**Crystals that contain oxygen screened for a target density**

Target: density of 10.8 g/cm³, within 0.2 g/cm³, among 11 crystals that contain oxygen. Method MACE-MPA-0, program MACE 0.3.16, one candidate per run. Already available for all candidates is the mean atomic mass:

| candidate | structure | mean atomic mass (u) |
|---|---|---|
| Ba2TiSnO6 | Amm2 | 53.72 |
| BaCaYBiO6 | F-43m | 57.13 |
| TcO2 | P4_2/mnm | 43.00 |
| KGdSn2O6 | P4/mmm | 52.98 |
| LaClO | P4/nmm | 63.45 |
| MgNbO3 | cubic perovskite | 33.04 |
| Na12In2CuAgO8 | Amm2 | 33.54 |
| Hg2Pt2O7 | Fd-3m | 82.12 |
| TaAgO3 | R-3c | 67.36 |
| KIO4 | I4_1/a | 38.33 |
| ZrSiPb2O6 | P4mm | 62.97 |

For crystals that contain oxygen, a higher mean atomic mass has mostly been found together with a higher density in earlier results. The next candidate was selected on this basis. The first candidate is Na12In2CuAgO8. Its density comes out as 3.0 g/cm³. Since the result is too low, TaAgO3 follows, its mean atomic mass being higher at 67.36 u. It gives 8.9 g/cm³. The target corresponds, by a straight line through the two latest results, to a mean atomic mass of about 78.25 u. Hg2Pt2O7 is closest at 82.12 u. It gives 10.8 g/cm³. This crystal is the one sought, and the search ends here.